# Searching crystals of four elements for a chosen minimum direct gap

Which of 12 crystals of four elements has a minimum direct gap of 2.82 eV, within 0.10 eV? To answer this, we calculate the minimum direct gap with r2SCAN in GPAW 26.7.0, one candidate at a time. These calculations start from structures that had been relaxed with PBEsol, not with the method used for the values themselves. The following table lists the candidates together with their mean atomic mass, which is already known.

| candidate | mean atomic mass (u) |
|---|---|
| Li3TlH8N4 (I-4) | 18.1 |
| CsTiTlH6 (P3m1) | 43.5 |
| Sr2ZrTiO6 (P4/mmm) | 41.0 |
| Li2HfMoO6 (R3) | 38.4 |
| Al2Ga3InSb6 (P3m1) | 92.4 |
| Sr2TiSnO6 (P4/mmm) | 43.8 |
| Zn2HgTeS2 (P3m1) | 87.2 |
| Al2GaIn3N6 (P31m) | 46.0 |
| Sr2ScTaO6 (R-3) | 49.7 |
| GaInCu2Se4 (I-4) | 78.4 |
| Sr2NbBiO6 (Pmm2) | 57.3 |
| Na2TaNbO6 (Pm) | 41.6 |

Among crystals of four elements, earlier results show a general pattern: where the mean atomic mass is higher, the minimum direct gap is mostly smaller. This helps guide the search.

For the first candidate, Sr2ZrTiO6, the minimum direct gap is 2.99 eV.

This is too high, so a crystal with a higher mean atomic mass comes next: Sr2TiSnO6, with 43.8 u. It gives 2.81 eV.

That is close enough to 2.82 eV, and the search ends with this crystal.